The question is which of these 14 indium vacancies has a defect formation energy of 5.22 eV, within 0.10 eV. The defect formation energy is calculated with PET-OMat-S in UPET 0.3.1, one candidate at a time. The table lists the outward shift of the neighbours for each candidate, as obtained in earlier calculations.

| candidate | crystal structure | defect | mean outward shift of neighbours (Å) |
|---|---|---|---|
| In3AsP2 | Pmm2 | In vacancy (site 1 of 4), cell of 23 atoms | -0.2 |
| InP | zinc blende | In vacancy, cell of 31 atoms | -0.2 |
| In2SbAs | P3m1 | In vacancy (next to 1 As and 3 Sb), cell of 35 atoms | -0.5 |
| Al2GaInN4 | I-4 | In vacancy, cell of 31 atoms | 0.2 |
| Y3InN4 | R-3m | In vacancy, +1.2% biaxial strain in the (0001) plane, cell of 31 atoms | 0.1 |
| InPt5Pb | P4/mmm | In vacancy, cell of 27 atoms | -0.1 |
| AlIn2Sb2As | P3m1 | In vacancy (next to 1 As and 3 Sb), +2% biaxial strain in the (0001) plane, cell of 23 atoms | -0.4 |
| Al3InSb2As2 | Pmm2 | In vacancy, cell of 31 atoms | -0.4 |
| In7As6P | R3 | In vacancy (site 1 of 3), cell of 27 atoms | -0.2 |
| GaIn4Sb5 | I-4 | In vacancy, cell of 29 atoms | -0.4 |
| AlIn3AsP3 | Pm | In vacancy (site 1 of 3), cell of 31 atoms | -0.2 |
| GaIn2Cu3Se6 | P-4m2 | In vacancy, cell of 23 atoms | -0.2 |
| In2CuAgS4 | I-4 | In vacancy (site 1 of 2), cell of 31 atoms | -0.1 |
| InAgSe2 | I-42d | In vacancy, cell of 31 atoms | -0.1 |

Among indium vacancies, a larger outward shift of the neighbours has mostly gone with a higher defect formation energy in earlier results, so the next candidate is chosen accordingly.

The search begins with the In vacancy in GaIn2Cu3Se6, which gives 2.57 eV. Too low. The next candidate is the In vacancy in Al2GaInN4, whose outward shift of the neighbours is larger at 0.2 Å, and it gives 5.26 eV. That result is within the tolerance of the target, so this is the crystal the search was after.